Exercise: screening crystals that contain oxygen for a target volume per atom

Our target is a volume per atom of 16.153 Å³, with a tolerance of 0.500 Å³. The candidates are 16 crystals that contain oxygen. We compute their volumes per atom one by one with PBE in VASP 6.6.1.

The mean atomic mass of each candidate is already known. It is listed below.

| candidate | structure | mean atomic mass (u) |
|---|---|---|
| SrZrTiFeO6 | F-43m | 37.86 |
| Mg9ZnCd2O12 | C2/m | 29.21 |
| LaBO3 | P2_1/m | 39.54 |
| Na4SnO4 | P-1 | 30.52 |
| Ga2Cd3SnO8 | Cm | 51.67 |
| Mn3O4 | F-43m | 32.69 |
| W3O8 | Cmmm | 61.77 |
| V2PbP4O14 | P-1 | 31.28 |
| MgGeO2 | P3m1 | 32.23 |
| HfVO4 | Pmc2_1 | 48.90 |
| Co2ReWO8 | P2 | 51.33 |
| BaLaInO4 | I4mm | 65.01 |
| MnNiPd2O4 | C2/m | 48.81 |
| Eu3FeO | Pm-3m | 105.54 |
| Pb6Se5O | C2/m | 137.84 |
| EuBi2BrO4 | P4/mmm | 89.23 |

For crystals that contain oxygen, earlier results link the mean atomic mass to the volume per atom. A higher mean atomic mass mostly comes with a larger volume per atom. The search follows this trend.

A first calculation for MgGeO2 yields a volume per atom of 15.520 Å³. That value is too low. A higher mean atomic mass should help, so we try SrZrTiFeO6 (37.86 u). The result is 12.919 Å³. With SrZrTiFeO6, the search took a step backwards. The mean atomic mass is evidently not the only influence. We keep searching. We are below the target. We therefore move to a higher mean atomic mass. The candidate Ga2Cd3SnO8 has 51.67 u and gives 13.382 Å³. The linear estimate gives a mean atomic mass of 134.32 u. The best match left is Pb6Se5O, at 137.84 u. The calculation gives 28.230 Å³. From the last two points, a straight line predicts a mean atomic mass of roughly 67.75 u. The nearest remaining crystal is BaLaInO4, with 65.01 u. It yields 16.471 Å³. This is within the tolerance. So this crystal is the one we were looking for.